This entry searches for the strain along [1-100] under uniaxial stress at which the density of GaAlN2 (P3m1) is 4.572 g/cm³, allowing 0.005 g/cm³. PBE calculations in VASP 6.6.1 supply the values. Runs are possible only at the following settings: -2, -1, 0, +1 and +2 %.

I start at 0 %, which gives 4.624 g/cm³.

So far the result is too high. It is known that stretching a crystal usually lowers its density. That points to +2 % as the next setting, and it gives 4.575 g/cm³. This lies within the tolerance of the target, so the search ends here.